The task was to find the strain along [001] under uniaxial stress at which the minimum direct gap of InCuW2O8 (P2) reached 0.704 eV, within 0.007 eV. This was determined with r2SCAN calculations in VASP. The crystal structures had been relaxed with PBEsol beforehand. Only the settings -2, -1, 0, +1 and +2 % were available for runs.

The starting point was -1 %. The result was 0.809 eV. The first value was above the target. A probe at 0 % was made next and yielded 0.765 eV. The last two runs, joined by a straight line, indicated about +1.4 %. At +1 %, the closest available, the result was 0.725 eV. The change was in the right direction but too small. A run further on, at +2 %, gave 0.689 eV. The search was closed with no setting inside the tolerance. Results for +1 % and +2 %, which were neighbours in the available set, lay on either side of 0.704 eV. +2 % gave the closer value, 0.689 eV. A straight-line fit between them reached the target at approximately +1.6 %.